Which of 9 crystals of space group I4mm comes to a longitudinal speed of sound of 6.0 km/s, within 0.2 km/s, was determined through successive PET-OMAD-S calculations in UPET 0.3.1, one candidate per run.

For each candidate, the mean nearest-neighbour distance had already been calculated. These values are as follows.

| candidate | mean nearest-neighbour distance (Å) |
|---|---|
| K4Li4Te3S | 2.882 |
| K4Mg4SbP3 | 2.909 |
| Zr2NbCN2 | 2.226 |
| K4Li4TeS3 | 2.763 |
| Ti2VCN2 | 2.051 |
| Hf2NbCN2 | 2.215 |
| GaMoAs | 2.648 |
| Ti2NbCN2 | 2.098 |
| MoSiGe | 2.618 |

The choice was guided by earlier results for crystals of space group I4mm, in which a larger mean nearest-neighbour distance usually accompanied a lower longitudinal speed of sound.

Starting with K4Li4Te3S, the calculation gives a longitudinal speed of sound of 3.5 km/s. The value being too low, the search turns to MoSiGe, which has a smaller mean nearest-neighbour distance (2.618 Å). Its calculated value is 7.0 km/s. Drawing a straight line through the last two points suggests a mean nearest-neighbour distance of roughly 2.693 Å, and GaMoAs, at 2.648 Å, is the closest candidate left. Its value is 6.0 km/s. This crystal is therefore the one that was sought, and the search ended there.